# Searching crystals that contain molybdenum for a target mean nearest-neighbour distance

Target: a mean nearest-neighbour distance of 1.803 Å, within 0.030 Å. Candidates: 12 crystals that contain molybdenum. Method: PET-OMAD-S in UPET 0.3.1, one crystal per run.

The mean atomic mass is already known for every candidate and is listed below.

| candidate | mean atomic mass (u) |
|---|---|
| W2MoO9 (P4/mmm) | 50.6 |
| Ti5Ir6Mo (Pm) | 124.1 |
| NbWMo2 (Pm) | 117.2 |
| WMo2Si5Ge (Cm) | 65.4 |
| TaMo (P4/nmm) | 138.4 |
| Ti2NiMo (Heusler) | 62.6 |
| PtIrRuMo3 (Amm2) | 129.4 |
| Pt5Mo (P-62m) | 178.6 |
| MoSiO4 (Cmmm) | 31.3 |
| Mo3P (I-42m) | 79.7 |
| W3Mo (R-3m) | 161.9 |
| HfTi2Mo3N6 (P3m1) | 53.8 |

Earlier results for crystals that contain molybdenum show that those with a higher mean atomic mass mostly have a larger mean nearest-neighbour distance. We use this to guide the choice of the next candidate.

We start with NbWMo2. It gives 2.731 Å. That is above the target, so the next candidate should have a lower mean atomic mass: MoSiO4, whose mean atomic mass is 31.3 u. It gives 1.817 Å. That result is within the tolerance, so this crystal is the one sought.